Among 12 crystals that contain aluminium, we look for one whose formation energy lies within 0.04 eV/atom of -0.34 eV/atom. The calculations use VASP 6.6.1 at the r2SCAN level, one candidate at a time. Values of volume per atom from earlier calculations are available for all candidates:

```
candidate       structure  volume per atom (Å³)
Al2GaN3             I-4m2                 10.74
ScAl3In4N8             Pm                 13.44
Al3Ga6InSb2P12         C2                 21.81
Al3Sb2As             P3m1                 27.26
AlGa2Ag3S6           P31m                 18.66
Al6NiCu2Ru3          Cmmm                 12.94
Sc6AlInN8            C2/m                 11.27
Al3Co4             I4/mmm                 12.09
AlGaCu2Te2Se2          C2                 24.50
Al3NiCuRh            Amm2                 12.66
Al4AgAu2Pt           P2_1                 16.78
ScAlBN3              P3m1                 10.23
```

The search draws on a trend seen in earlier results for crystals that contain aluminium, where a larger volume per atom mostly comes with a higher formation energy.

For the first candidate, AlGa2Ag3S6, the result is -0.61 eV/atom. Too low. The next choice is Al3Ga6InSb2P12, whose volume per atom of 21.81 Å³ is larger, and it yields -0.31 eV/atom. As this falls within the tolerance, the search ends with this crystal after two runs.